The goal is to find the biaxial strain in the (001) plane that brings the strain normal to the plane of Fe2Ni3Pt3 (P4mm) to -1.3 %, with a tolerance of 0.2 %. Each run is a PBEsol calculation in VASP 6.6.1. The available runs cover -1.5, -0.75, +0.75 and +1.5 %, and no other settings.

Starting at +0.75 %, we obtain -1.0 %. We move to +1.5 %, since the value so far is too high and a crystal that is stretched in a plane usually gets thinner across it. This run gives -1.9 %. Between +0.75 % and +1.5 % there is no other setting to try, and the target of -1.3 % falls between their results. Neither result is within the tolerance. We report +0.75 % as the closest, with -1.0 %, and note that a straight line between the two results crosses -1.3 % at about +1.00 %.